Calculations with r2SCAN in VASP are carried out on 9 films that contain fluorine, one at a time, to find one with an electron affinity of 0.876 eV, within 0.100 eV. The band gap of each candidate is known from earlier calculations and is listed below.

| candidate | crystal structure | film | band gap (eV) |
|---|---|---|---|
| PbF2(001) | P4_12_12 | 6.0 Å | 4.59 |
| NaMgF3(001) | Pnma | 10.7 Å | 6.86 |
| NaBiF4(11-20) | R-3m | 8.0 Å | 4.83 |
| Cs2PtH3F3(110) | Fmm2 | 12.4 Å | 2.90 |
| K2SiF6(110) | Fm-3m | 8.6 Å | 7.89 |
| NaBiF6(001) | Fm-3m | 13.0 Å | 3.64 |
| CsSbF6(11-20) | R-3 | 11.3 Å | 6.22 |
| SrF2(111) | fluorite | 9.9 Å | 7.20 |
| CaF2(010) | Pmc2_1 | 8.3 Å | 6.38 |

Previous calculations on films that contain fluorine show a tendency for the electron affinity to be smaller when the band gap is larger. This tendency informs the choice of the next candidate. For NaBiF4(11-20), the first crystal considered, the calculation gives 1.842 eV. Since the result exceeds the target, the next candidate should have a larger band gap. CsSbF6(11-20), at 6.22 eV, is selected and yields 3.759 eV. Against the expected trend, CsSbF6(11-20) lies further from the target than before. The band gap evidently does not determine the result alone, and the search proceeds. Since the result exceeds the target, the next candidate should have a larger band gap. K2SiF6(110), at 7.89 eV, is selected and yields 0.869 eV. This is the crystal that was sought, and the search concludes here.